### Tuning the volume per atom of BaSrCa2Ti4O12 (I4/mmm) by biaxial strain in the (001) plane

For BaSrCa2Ti4O12 (I4/mmm), the question is which biaxial strain in the (001) plane gives a volume per atom of 12.327 Å³ within 0.020 Å³. Each run is a rigid-ion Morse calculation in LAMMPS. Calculations are available only at 0, +1, +2 and +3 %.

The search begins at 0 % with a result of 11.928 Å³. The current result is too low, and stretching a crystal usually gives it more volume. The search therefore moves to +1 %. This gives 12.053 Å³. By linear estimate from the last two runs, the target lies near +3.2 %. The run at +3 %, the closest setting available, gives 12.323 Å³. This value is close enough to 12.327 Å³, so no further runs are needed. Total: three runs.